Which of 14 crystals that contain germanium has a bulk modulus of 178.24 GPa, within 5.00 GPa? The bulk modulus is calculated with WC in SIESTA, one candidate at a time. The table below lists the formation energy for each candidate, taken from earlier calculations.

```
candidate             formation energy (eV/atom)
SiGe (zinc blende)                        0.0213
Zn2Ge (antifluorite)                      0.1738
MgGeN2 (R3m)                             -0.5730
GeSn (wurtzite)                           0.0404
Mg8Si3Ge (Pm-3m)                         -0.2018
GeTe (R3m)                               -0.1220
NaGe2 (CdI2 type)                        -0.0548
GeSn (zinc blende)                        0.0224
GeSn (P-3m1)                              0.1192
MgGeN2 (R-3m)                            -0.6265
GeSn (P3m1)                               0.0755
Mg8SiGe3 (Pm-3m)                         -0.2727
GeTe (NiAs type)                         -0.0508
HfGeO4 (I-4m2)                           -2.5433
```

The choice is guided by earlier results for crystals that contain germanium: in these, a higher formation energy mostly accompanies a lower bulk modulus.

The calculation for NaGe2, the first candidate, gives a bulk modulus of 32.14 GPa. As the value is below the target, HfGeO4 is tried next, having a lower formation energy (-2.5433 eV/atom). It yields 175.85 GPa. This lies within the tolerance of the target, and the crystal is the one looked for. The search ends after two runs.